Which of 9 crystals of space group I4/mcm that contain oxygen has a minimum direct gap of 1.86 eV, within 0.08 eV? We calculate the minimum direct gap with PBEsol in GPAW, one candidate at a time.

The table lists the formation energy for each candidate. These values come from earlier calculations.

\begin{tabular}{lr}
\hline
candidate & formation energy (eV/atom) \\
\hline
Ca3TiO5 & -2.9945 \\
TiPb3O5 & -1.6869 \\
Ba3TiO5 & -2.9406 \\
MgSnO3 & -1.8382 \\
Sr3TiO5 & -2.9889 \\
SrZrO3 & -3.3827 \\
Tl3SeO4F & -0.9763 \\
CaZrO3 & -3.3305 \\
ZrZnO3 & -2.2557 \\
\hline
\end{tabular}

Among crystals of space group I4/mcm that contain oxygen, earlier results link formation energy and minimum direct gap: those with a higher formation energy mostly have a smaller minimum direct gap. This helps us pick.

The search begins with TiPb3O5, which gives 1.62 eV.

Too low. We move to a lower formation energy and pick MgSnO3, whose formation energy is −1.8382 eV/atom. This gives 1.91 eV.

This crystal meets the target of 1.86 eV. The search ends after two runs.